At which pressure does the density of MgZn2O3 (P-3m1) reach 5.697 g/cm³, within 0.020 g/cm³? Calculations with PBE in CP2K 2026.2 answer this. Calculations are available only at the following settings: 0, 3, 6, 9 and 12 GPa.

The search begins at 0 GPa, with a result of 5.553 g/cm³. So far the result is too low. It is known that pressure raises the density. The search therefore continues with 6 GPa and obtains 5.753 g/cm³.

A straight line through the last two runs reaches the target at about 4.3 GPa. The nearest available setting is 3 GPa, which gives 5.656 g/cm³. No available setting reaches the tolerance. The results for 3 GPa and 6 GPa, which are neighbours, lie on either side of the target of 5.697 g/cm³. Choosing the closer one gives 3 GPa with 5.656 g/cm³. On a straight line between them the target lies at about 4.3 GPa.